We look for the biaxial strain in the (001) plane at which the minimum direct gap of TaAgO3 (cubic perovskite) reaches 1.99 eV within 0.01 eV, and answer this with PBEsol calculations in GPAW. Calculations are possible at -3, -2, -1 and 0 % and at no intermediate or further settings.

Our first run uses 0 % and returns 2.13 eV. A first result above the target at the outermost setting leaves only one direction open. The search therefore turns to -2 % and finds 1.99 eV. This lies within the tolerance of the target, so the search ends.